Matching a target band gap among crystals that contain tin

The question was which of 9 crystals that contain tin had a band gap of 0.449 eV, within 0.100 eV. The band gap was calculated for one candidate at a time with revTPSS in VASP. The geometries used here came from an earlier relaxation with r2SCAN.

Each candidate's mean atomic mass had been known before the search and is given here.

| candidate | mean atomic mass (u) |
|---|---|
| In5Ag2Sn (P4mm) | 114 |
| Ti2SnPb3O9 (Pm) | 65 |
| SnO2 (Cc) | 50 |
| SnO2 (P4_2/mnm) | 50 |
| Y2MgAg2Sn (P3m1) | 89 |
| SnO2 (rutile) | 50 |
| ZnCuSn4O10 (Amm2) | 48 |
| CsSnBr3 (cubic perovskite) | 98 |
| Si6Ge3Sn3N16 (P1) | 35 |

Among crystals that contain tin, a higher mean atomic mass had mostly gone with a smaller band gap in earlier results. The choice was guided by this.

SnO2 (rutile) was calculated first. Its band gap was 1.157 eV. A candidate with a higher mean atomic mass was needed because the result was too high. Ti2SnPb3O9, with 65 u, gave 2.264 eV. Contrary to the rule of thumb, Ti2SnPb3O9 gave a value further from the target. The mean atomic mass alone did not decide the outcome. A candidate with a higher mean atomic mass was needed because the result was too high. In5Ag2Sn, with 114 u, gave 0.000 eV. Drawing a straight line through the previous two results pointed to a mean atomic mass of about 104 u. Among those left, CsSnBr3 (98 u) was closest. Its result was 0.541 eV. This crystal matched the target of 0.449 eV, and the search was ended after four runs.